Calculations with PW91 in VASP are used to find the pressure at which the volume per atom of Cs2PbCl6 (Fm-3m) comes to 26.210 Å³, to within 0.400 Å³. Calculations are available only at 0, 1.5, 3 and 6 GPa.

The search begins at 0 GPa, where the result is 35.144 Å³. Because pressure lowers the volume per atom, a value that is too high points to 1.5 GPa as the next setting. This run gives 30.964 Å³. The last two results, joined by a straight line, point to about 3.2 GPa. The nearest available setting is used, at 3 GPa, and gives 28.828 Å³. A linear estimate from the last two runs places the target at about 4.8 GPa. The run is made at 6 GPa, the nearest available setting, and gives 26.306 Å³. The value is thus close enough to the target of 26.210 Å³, and the search concludes.

For reference, all runs are collected in the table below in chronological order.

| pressure (GPa) | volume per atom (Å³) |
|---|---|
| 0 | 35.144 |
| 1.5 | 30.964 |
| 3 | 28.828 |
| 6 | 26.306 |